At which pressure does the volume per atom of Ta5CN4 (R-3m) come to 10.49 Å³, within 0.01 Å³? Calculations with PBEsol, run in VASP, are used to settle this. Runs are possible only at the following settings: 0, 1.5, 3 and 4.5 GPa.

The initial run is made at 0 GPa and returns 10.62 Å³. The latest result is too high. The next setting is taken from the side indicated by the fact that pressure lowers the volume per atom, so the search proceeds to 3 GPa, where the value is 10.53 Å³. Drawing a straight line through the two most recent results puts the target near 4.3 GPa, so the next run uses the closest available setting, 4.5 GPa, and obtains 10.49 Å³. The run at 4.5 GPa gives 10.49 Å³, which meets the target of 10.49 Å³. In total, three runs were needed.